I wanted the biaxial strain in the (0001) plane at which PtSn3S8 (R-3m) has a volume per atom of 22.2 Å³, to within 0.1 Å³. To find it, I ran PBEsol in VASP. Runs are possible at -0.8, 0, +0.8 and +1.6 % and at no other settings.

First run: 0 %, result 22.5 Å³.

The result so far is too high. Since stretching a crystal usually gives it more volume, I moved to -0.8 %, which gives 22.2 Å³. This meets the target of 22.2 Å³ within the tolerance, and I stopped after two runs.